Using LDA in VASP, candidates from 9 crystals of space group P3m1 that contain sulfur are calculated in turn to find a minimum direct gap of 2.7 eV, within 0.1 eV.

The table gives the mean atomic mass of each candidate, known in advance.

```json
[
  {"candidate": "Zn3Se2S", "mean atomic mass (u)": 64.4},
  {"candidate": "Mg8SeS7", "mean atomic mass (u)": 31.1},
  {"candidate": "Mo2TeS3", "mean atomic mass (u)": 69.3},
  {"candidate": "Al4Se3S", "mean atomic mass (u)": 47.1},
  {"candidate": "Mg5CdTe3S3", "mean atomic mass (u)": 59.4},
  {"candidate": "BeCdSeS", "mean atomic mass (u)": 58.1},
  {"candidate": "Na3LiS4", "mean atomic mass (u)": 25.5},
  {"candidate": "Ga4Se3S", "mean atomic mass (u)": 68.5},
  {"candidate": "Cd6SeS5", "mean atomic mass (u)": 76.1}
]
```

For crystals of space group P3m1 that contain sulfur, earlier calculations found a smaller minimum direct gap mostly where the mean atomic mass is higher. The next candidate is picked on that basis. Starting with BeCdSeS: 1.8 eV. That is below the target, so the next candidate should have a lower mean atomic mass: Mg8SeS7, whose mean atomic mass is 31.1 u. It gives 2.7 eV. Found after two runs: this crystal is within the tolerance of the target value.